### The share of Cl replaced by Br at which LaCl3 (P6_3/m) reaches a given band gap

We look for the share of Cl replaced by Br that brings the band gap of LaCl3 (P6_3/m) to 3.264 eV. A deviation of 0.040 eV is allowed. The method is PBEsol, in the unnamed code. The available settings are 0, 16.7, 66.7, 83.3 and 100 %, and no others.

At 83.3 %, the first run gives 3.185 eV.

The value is below the target. The direction is not yet known. A second run at 66.7 % gives 3.276 eV.

The result is close enough to 3.264 eV. The search ends after two runs.

To hit 3.264 eV exactly, interpolation suggests a setting of about 68.9 %.